The mean nearest-neighbour distance of CaPdBN (P4/nmm) is to be brought to 1.8309 Å, within 0.0006 Å, by choosing the thickness of a film with (100) faces. The calculations use the unnamed code with r2SCAN. Calculations can be done at 5.6, 9.3, 13.1 and 16.8 Å and at no other setting.

The first run, at 16.8 Å, gives 1.8323 Å. A value that is too high at the outermost setting leaves a single direction open. The search therefore continues with 13.1 Å and obtains 1.8308 Å. The result lies close enough to 1.8309 Å, so the search stops after two runs.